We search 12 crystals that contain oxygen for one whose volume per atom equals 30.519 Å³ within 0.400 Å³. Each candidate requires a calculation with PBE, carried out in the unnamed code.

The mean atomic mass is already known for each candidate and is listed below.

| candidate | structure | mean atomic mass (u) |
|---|---|---|
| Si3O | Cu3Au type | 25.06 |
| Si5O | I4/mmm | 26.07 |
| HfSi3O8 | P-4m2 | 32.56 |
| LuAg3O3 | P3m1 | 78.08 |
| Cu3O2 | Pm-3m | 44.53 |
| Bi3O | ReO3 type | 160.73 |
| SrAlO | P4/nmm | 43.53 |
| Si2As2O | P6/mmm | 44.40 |
| Mg2O5 | P6/mmm | 18.37 |
| MgHf2O | P6/mmm | 99.32 |
| AlO5 | R-3m | 17.83 |
| Cd2HgO3 | R-3m | 78.90 |

Since earlier results for crystals that contain oxygen show that a higher mean atomic mass mostly comes with a larger volume per atom, the candidates are chosen with this in mind.

Starting with Si2As2O, the volume per atom is found to be 17.013 Å³.

Too low. We move to a higher mean atomic mass and take Bi3O, whose mean atomic mass is 160.73 u. The result is 30.585 Å³.

This agrees with the target of 30.519 Å³ within the tolerance, which identifies the crystal sought after two runs.